Among 12 crystals of four elements, we want one with a minimum direct gap of 0.703 eV, give or take 0.040 eV. The calculations use PBEsol in FLEUR and treat one candidate per run. The crystal structures were relaxed beforehand with rev-vdW-DF2, a different method from the one used for these values. Each candidate's mean atomic mass is known in advance. The values are:

| candidate | mean atomic mass (u) |
|---|---|
| Ge2BiSbSe5 (P3m1) | 97 |
| WMoTeSe3 (P3m1) | 107 |
| GeBi2Sb2Te7 (P-3m1) | 136 |
| Sc2GeSb2Te7 (P-3m1) | 108 |
| WMoTe3Se (P3m1) | 124 |
| CdGe2SnO4 (I4mm) | 55 |
| WMo3Te7Se (P3m1) | 120 |
| MgGe2SnO4 (I4mm) | 44 |
| GePbI2Cl2 (R-3m) | 101 |
| GePbI2Br2 (R-3m) | 116 |
| GeSb2Te2S2 (R3m) | 91 |
| GeBi2Te3Se (R3m) | 136 |

For crystals of four elements, earlier results suggest that the minimum direct gap is mostly smaller when the mean atomic mass is higher. The choice of candidates follows this trend.

The search begins with CdGe2SnO4, whose minimum direct gap is 0.996 eV. That is too high, so the next candidate has a higher mean atomic mass: GeSb2Te2S2, with 91 u. It gives 0.736 eV. Its result is within the tolerance, so the search stops here with this crystal as the answer.